Calculations with GPAW 26.7.0, using PBEsol, are employed to determine the strain along [100] under uniaxial stress at which the Fermi velocity of LiBi (P4/mmm) equals 13.484 ×10⁵ m/s to within 0.020 ×10⁵ m/s. Calculations are, however, available only at 0, +0.8, +1.6 and +2.4 %, so the answer must be drawn from these settings alone.

Starting at 0 %, one obtains 13.606 ×10⁵ m/s. +1.6 % is taken next, because the first run, made at the outermost setting, returned a value that was too high and so left only one direction open. The value at +1.6 % is 13.273 ×10⁵ m/s. A straight line through the last two runs reaches the target at about +0.59 %. The nearest available setting is +0.8 %, which gives 13.481 ×10⁵ m/s. This falls within the tolerance, and the search concludes after three runs.